## Picking one of the crystals of space group Imma that contain oxygen by its density

The goal is a density of 5.9 g/cm³, within 0.1 g/cm³. The candidates are 8 crystals of space group Imma that contain oxygen. We calculate them one after the other with r2SCAN, using GPAW.

Below is the mean atomic mass of each candidate. These values are already known.

```
candidate  mean atomic mass (u)
PbTiO3                    60.61
ZnSnO2                    54.02
La2HfTiO7                 56.02
Ca3SiO                    32.86
Al2CdS2O2                 37.50
CaTiO3                    27.19
SrTiO3                    36.70
TiSnO3                    42.91
```

We use a trend from earlier results. In crystals of space group Imma that contain oxygen, a higher mean atomic mass usually comes with a higher density.

The first candidate is SrTiO3. The calculation gives 5.1 g/cm³. The result is too low. Next comes a crystal with a higher mean atomic mass. We take TiSnO3 (42.91 u) and get 5.9 g/cm³. This is the crystal we were looking for.